Target: a maximum instantaneous d-shell moment of 3.121 μB within 0.100 μB, among 15 crystals that contain germanium. Each candidate is calculated in turn with PBEsol+DMFT in w2dynamics 1.1.5 on the bands of Quantum ESPRESSO 7.5. The crystal structures were relaxed beforehand with r2SCAN. DMFT describes the paramagnet at 600 K.

Earlier calculations provide the maximum lasting d-shell moment of every candidate, listed below.

| candidate | structure | max. lasting moment of a d shell (μB) |
|---|---|---|
| TiVGe | I4/mmm | 0.2 |
| MnCd2Re5Ge4 | Cmmm | 3.1 |
| TiCo2Ge | Heusler | 0.5 |
| Co3NiSi3Ge | R3 | 0.1 |
| MnCr3Co4Ge4 | C2/m | 3.2 |
| Mn2CoGe | F-43m | 3.3 |
| CoGe2 | rutile | 0.2 |
| Mn3CdGe2 | P6/mmm | 2.9 |
| SrNiGe3 | I4mm | 0.0 |
| TiNiSiGe | Pmn2_1 | 0.0 |
| Ni3Ge | P6_3/mmc | 0.1 |
| SrPd2Ge2 | I4/mmm | 0.0 |
| VMo4Si2Ge | I4/mcm | 0.2 |
| TiGeO4 | I4_1/a | 0.0 |
| FeCoRuGe | F-43m | 2.7 |

In earlier results for crystals that contain germanium, the maximum instantaneous d-shell moment is mostly larger where the maximum lasting d-shell moment is larger. Candidates are chosen accordingly.

The first candidate is MnCd2Re5Ge4, with a maximum instantaneous d-shell moment of 3.344 μB. Too high. Next is FeCoRuGe, whose maximum lasting d-shell moment is smaller at 2.7 μB, giving 2.834 μB. A straight line through the last two points calls for a maximum lasting d-shell moment of about 2.9 μB. Mn3CdGe2, whose maximum lasting d-shell moment is 2.9 μB, comes nearest and gives 3.153 μB. The result is within the tolerance, and this crystal is the one sought.